I search for the share of Te replaced by Se at which the lattice parameter a of CdTe (zinc blende) comes to 6.58 Å, accepting a deviation of 0.02 Å. Each run is a MACE-MPA-0 calculation in MACE. Runs are only possible at 0, 25, 50, 75 and 100 %.

My first calculation is at 75 %, and the result is 6.34 Å. Since the result is too low and a single run shows no direction, I add a run at 100 %. It yields 6.23 Å. A straight line through the last two runs reaches the target at about 20 %. The nearest available setting is 25 %, which gives 6.54 Å. The result improved but is not there yet, so I continue in the same direction to 0 %, finding 6.65 Å. No setting meets the tolerance. 0 % and 25 % are neighbours and bracket the target of 6.58 Å, yet both miss it. I take 25 % as the closest, with 6.54 Å, and note that linear interpolation puts the target at about 16 %.